To find the strain along [010] under uniaxial stress giving ZrTiO4 (Cm) a band gap of 3.091 eV (tolerance 0.004 eV), a series of PBEsol calculations was run in VASP. Runs are limited to -1.6, -0.8, 0, +0.8 and +1.6 %.

Run 1 at 0 % gives 3.108 eV. The value lies above the target. To fix the direction, a further run at -1.6 % is made. It gives 3.155 eV. A linear estimate from the last two points puts the target near +0.58 %. The run at +0.8 %, the closest available setting, gives 3.088 eV. The result is within the tolerance, so no further runs are needed. Total: three runs.

All runs are summarised below in the order of execution.

| strain (%) | band gap (eV) |
|---|---|
| 0 | 3.108 |
| -1.6 | 3.155 |
| 0.8 | 3.088 |